This search looked for the biaxial strain in the (0001) plane that brought the density of Al3GaO6 (R-3) to 4.258 g/cm³, with a tolerance of 0.010 g/cm³, using MACE-MPA-0+D3(BJ) in MACE 0.3.16. Runs were possible only at the following settings: -1, 0, +1 and +2 %.

A first calculation was made at 0 %. The result was 4.388 g/cm³. The run left the value too high. As stretching a crystal usually lowers its density, the setting was moved to +1 %, and the result was 4.322 g/cm³. The last two runs, joined by a straight line, pointed to about +2.0 %. At +2 %, the closest available setting, the result was 4.257 g/cm³. This met the tolerance, and no further runs were needed. In total, three runs were made.